Question: which of 12 crystals of three elements has a volume per atom of 13.6 Å³, within 0.5 Å³? We calculate the volume per atom with PBE in VASP, one candidate at a time.

Known beforehand, the mean atomic mass of the candidates:

```json
[
  {"candidate": "Be3OsC2 (Cmmm)", "mean atomic mass (u)": 40.21},
  {"candidate": "TiAl3Ni2 (P-3m1)", "mean atomic mass (u)": 41.03},
  {"candidate": "GeSn2O3 (P6/mmm)", "mean atomic mass (u)": 59.67},
  {"candidate": "CoNi3Si8 (P4/mmm)", "mean atomic mass (u)": 38.31},
  {"candidate": "Mg3Te2O (P4/mmm)", "mean atomic mass (u)": 57.35},
  {"candidate": "YNbSe4 (F-43m)", "mean atomic mass (u)": 82.95},
  {"candidate": "ZrNbGe2 (I4/mmm)", "mean atomic mass (u)": 82.35},
  {"candidate": "InBiO (P4/nmm)", "mean atomic mass (u)": 113.27},
  {"candidate": "MgZn3O4 (Pm-3m)", "mean atomic mass (u)": 35.56},
  {"candidate": "BiAsS (P6_3/mmc)", "mean atomic mass (u)": 105.32},
  {"candidate": "Sn4Bi2O (P6/mmm)", "mean atomic mass (u)": 129.83},
  {"candidate": "Ga2InP3 (P1)", "mean atomic mass (u)": 57.86}
]
```

Earlier results for crystals of three elements show that those with a higher mean atomic mass mostly have a larger volume per atom. That guides the choice here.

First candidate: YNbSe4. Its volume per atom comes out at 22.1 Å³. Above target. Next is TiAl3Ni2, with a lower mean atomic mass of 41.03 u. Result: 13.7 Å³. This crystal meets the condition, and the search ends here.